Calculations with r2SCAN in the unnamed plane-wave code are used to find the shear strain between [100] and [001] that gives GaInSb2 (P-4m2) a maximum zone-centre phonon frequency without LO shift of 209.3 cm⁻¹, with a tolerance of 0.5 cm⁻¹. Runs are available at 0, +1.8, +3.6 and +5.4 % and at no intermediate or further settings.

The first run, at 0 %, gives 198.6 cm⁻¹. The first run used a setting at one end of the available range, and the result was too low. Only settings on one side are therefore left, and +1.8 % was run next. It gave 202.1 cm⁻¹. A straight line through the last two runs reaches the target at about +5.5 %. The nearest available setting is +5.4 %, which gives 209.1 cm⁻¹. Since this is close enough to 209.3 cm⁻¹, the search is complete.